The task is to find the strain along [010] under uniaxial stress at which Al3GaIn2N6 (Cm) has a uniaxial stress of -2.164 GPa, within 0.400 GPa. The runs use MACE-MPA-0 in MACE. Results can be obtained for -1.6, -0.8, +0.8 and +1.6 %, and for no other settings.

Run one is made at -1.6 % and gives -3.965 GPa. Known from physics: more stretching needs more tensile stress. With the current value too low, the search moves to -0.8 % and obtains -1.942 GPa. At -0.8 % the result is -1.942 GPa, which meets the target of -2.164 GPa. That took two runs in all.